Our goal here is a volume per atom of 33.4 Å³ for CdI2 (CdI2 type), within 0.4 Å³. We vary the pressure and calculate each setting with PBEsol in the unnamed code. Here the calculations cover -1, 0, 0.3, 0.7, 1.5, 3, 5, 7.5 and 10 GPa and no other settings.

We start at 1.5 GPa and get 31.0 Å³. Right now we are too low. Here the physics helps: pressure lowers the volume per atom. That points us to -1 GPa, which gives 34.4 Å³. We take a linear estimate through the last two runs: about -0.26 GPa. The nearest available setting, 0 GPa, gives 32.6 Å³. Between -1 GPa and 0 GPa there is no other setting, and the target of 33.4 Å³ lies between their results. Neither is within the tolerance, so we report the closer one, 0 GPa, with 32.6 Å³. Linear interpolation puts the target at about -0.44 GPa.